The search concerns 13 crystals that contain nickel, and the goal is a density of states near the Fermi level of 0.350 states/eV per atom, within 0.040 states/eV per atom. With TM in VASP, the candidates are calculated one at a time.

Earlier calculations give the volume per atom of each candidate, as listed in the following table.

| candidate | structure | volume per atom (Å³) |
|---|---|---|
| NiPdO2 | R-3m | 10.6 |
| InNiSn | half-Heusler | 19.1 |
| NiCu3 | Cmmm | 11.0 |
| NiCuAg2Sn2 | Immm | 17.3 |
| In3NiAg | P3m1 | 19.3 |
| MnAlNi2 | Heusler | 11.7 |
| NiMo3 | Pm-3n | 14.3 |
| Ni3Pt | Cu3Au type | 11.7 |
| TiAl2Ni | P4/mmm | 13.7 |
| CoNi | CsCl type | 10.7 |
| AlNi2Cu | P4/mmm | 11.1 |
| Fe2NiSn | F-43m | 13.1 |
| NiCuAu2Sn2 | Immm | 17.2 |

Among crystals that contain nickel, a larger volume per atom has mostly gone together with a lower density of states near the Fermi level in earlier results, and the search makes use of this. A first calculation, for TiAl2Ni, yields a density of states near the Fermi level of 0.488 states/eV per atom. Above the target as it is, this result calls for a crystal with a larger volume per atom. The choice falls on NiMo3, with 14.3 Å³, which gives 1.065 states/eV per atom. The step to NiMo3 did not bring the value closer to the target, despite the rule of thumb. Evidently the volume per atom is not the only factor, and the search proceeds. With the last value too high, In3NiAg is taken next, as its volume per atom (19.3 Å³) is larger. The calculation yields 0.229 states/eV per atom. According to a straight line through the two most recent results, the target corresponds to a volume per atom of about 18.6 Å³. Of the crystals not yet calculated, InNiSn, with 19.1 Å³, lies nearest, and it gives 0.344 states/eV per atom. That matches the target of 0.350 states/eV per atom within the tolerance, so this is the crystal that was looked for.